## Crystals that contain magnesium: looking for a chosen density

Among 16 crystals that contain magnesium, we want one whose density comes to 2.221 g/cm³, within 0.200 g/cm³. Calculations run one candidate at a time with PBEsol in VASP 6.6.1.

The following table gives the known mean atomic mass of each candidate.

\begin{tabular}{lrr}
\hline
candidate & structure & mean atomic mass (u) \\
\hline
MgHgAsBr & P3m1 & 95 \\
MgSc4ZnSe8 & F-43m & 64 \\
Mg2Hg4Te3S3 & P3m1 & 111 \\
MgZnO2 & Cm & 30 \\
MgScGaSnN4 & Pm & 39 \\
MgZn2CdSe2S2 & P3m1 & 61 \\
MgMoO4 & Cmcm & 31 \\
MgNiPBr & Pmm2 & 48 \\
CaMgGe4O10 & P1 & 32 \\
Mg4N & Pm-3m & 22 \\
LaLuMgS4 & I4mm & 67 \\
MgCo3O4 & P3m1 & 33 \\
MgCd3Ag4 & Im-3m & 99 \\
GdMg2Ni9 & R-3m & 61 \\
Mg3Zn2SnO6 & Cm & 35 \\
Y2Mg3Ag5 & Amm2 & 79 \\
\hline
\end{tabular}

Past results for crystals that contain magnesium point the way: a higher mean atomic mass has mostly come with a higher density, and the choice follows from that. We start with MgSc4ZnSe8, which gives a density of 4.493 g/cm³. The value lies above the target, and Mg4N, whose mean atomic mass of 22 u is lower, is tried next. The result is 2.193 g/cm³. So this is the one, and no further candidates need checking.